Finding a crystal with a given density of states near the Fermi level among crystals that contain rhenium

Question: which of 12 crystals that contain rhenium has a density of states near the Fermi level of 0.225 states/eV per atom, within 0.030 states/eV per atom? The density of states near the Fermi level is calculated for one candidate at a time with PBE in SIESTA. Structures: relaxed with PBEsol before these calculations.

Listed below, the mean atomic mass of every candidate, known beforehand.

```
candidate    structure  mean atomic mass (u)
Re2W              Fmmm                 185.4
Mn3Zn4Re        P4/mmm                  76.6
ReB2          P6_3/mmc                  69.3
VReSi4            C2/m                  58.2
Mn3In2Re3C2      P-4m2                  97.7
ReC2          P6_3/mmc                  70.1
Hf6Ga2Re         P-62m                 155.2
Ga2Re         P6_3/mmc                 108.6
BaReO3          P6_3mc                  74.3
ReP2          P6_3/mmc                  82.7
MnAl2ReSn2       P-4m2                  88.8
TiReSi           P-62m                  87.4
```

Guide for the search: in crystals that contain rhenium, earlier results pair a higher mean atomic mass mostly with a higher density of states near the Fermi level.

First run on Re2W: 0.889 states/eV per atom. Since the value is above the target, Mn3In2Re3C2 follows, with its lower mean atomic mass of 97.7 u. It gives 0.743 states/eV per atom. The result is too high. The next candidate is VReSi4, with a lower mean atomic mass of 58.2 u. It gives 0.146 states/eV per atom. Linear estimate from the last two results: mean atomic mass about 63.4 u. Closest remaining candidate ReB2 (69.3 u) gives 0.209 states/eV per atom. That matches the target within tolerance. The search ends with this crystal.